I wanted one of 14 crystals that contain carbon with a band gap of 2.133 eV, within 0.200 eV. The candidates were calculated one by one with HSE06+D3 in VASP. Earlier calculations give the following mean nearest-neighbour distance for the candidates:

\begin{tabular}{lrr}
\hline
candidate & structure & mean nearest-neighbour distance (Å) \\
\hline
H4CN2O & P-42\_1m & 1.074 \\
H7C11N & P2\_1/c & 1.156 \\
CO2 & Cmce & 1.162 \\
HC5SIO & P2\_1/c & 1.389 \\
H6SeC8 & P2\_1 & 1.209 \\
H4CN2O & P2\_1/c & 1.092 \\
H27C17S & P-1 & 1.127 \\
FeC5O5 & C2/c & 1.202 \\
Te2C & Pa-3 & 1.896 \\
H4CN2O & Pnma & 1.074 \\
H4CSN2 & P2\_1/c & 1.141 \\
CdH6C2 & P2\_1/c & 1.208 \\
CdH14C14N2Cl2O & P-1 & 1.251 \\
HgH4C3NCl2 & P-1 & 1.475 \\
\hline
\end{tabular}

Looking at earlier results for crystals that contain carbon, those with a larger mean nearest-neighbour distance tend to have a smaller band gap. I used that to pick candidates. I started with H27C17S, which gives 3.561 eV. That's too high, so next is a crystal with a larger mean nearest-neighbour distance: CdH14C14N2Cl2O, at 1.251 Å. It gives 2.876 eV. A straight-line fit to the last two points suggests a mean nearest-neighbour distance of about 1.385 Å. That makes HC5SIO (1.389 Å) the best remaining pick, and it comes out at 2.010 eV. This one meets the target of 2.133 eV, so the search ends here after three runs.